Screening crystals with the spinel structure for a given longitudinal speed of sound

This section asks which of 15 crystals with the spinel structure reaches a longitudinal speed of sound of 9.5 km/s, to within 0.2 km/s. Candidates are calculated one by one with PBEsol in Quantum ESPRESSO 7.5. The mean atomic mass of each candidate is already known and listed below.

```json
[
  {"candidate": "Y2ZnS4", "mean atomic mass (u)": 53.1},
  {"candidate": "CdAl2O4", "mean atomic mass (u)": 32.9},
  {"candidate": "Ge2SiN4", "mean atomic mass (u)": 32.8},
  {"candidate": "Li2MoO4", "mean atomic mass (u)": 24.8},
  {"candidate": "MgAl2O4", "mean atomic mass (u)": 20.3},
  {"candidate": "Y2MgS4", "mean atomic mass (u)": 47.2},
  {"candidate": "MgGa2O4", "mean atomic mass (u)": 32.5},
  {"candidate": "Sc2ZnO4", "mean atomic mass (u)": 31.3},
  {"candidate": "ZnAl2O4", "mean atomic mass (u)": 26.2},
  {"candidate": "Ga2CdS4", "mean atomic mass (u)": 54.3},
  {"candidate": "MgAl2Se4", "mean atomic mass (u)": 56.3},
  {"candidate": "Mg2SiSe4", "mean atomic mass (u)": 56.1},
  {"candidate": "Rb2MoO4", "mean atomic mass (u)": 47.3},
  {"candidate": "Sc2CdO4", "mean atomic mass (u)": 38.0},
  {"candidate": "Hf2SiN4", "mean atomic mass (u)": 63.0}
]
```

For crystals with the spinel structure, earlier results link mean atomic mass and longitudinal speed of sound. Those with a higher mean atomic mass mostly have a lower longitudinal speed of sound. This relation guides the choice.

The first candidate is MgGa2O4. Its longitudinal speed of sound comes out as 7.4 km/s. A result that is too low calls for a lower mean atomic mass. The candidate MgAl2O4 has 20.3 u. It yields 9.5 km/s. This crystal is therefore the one that was sought.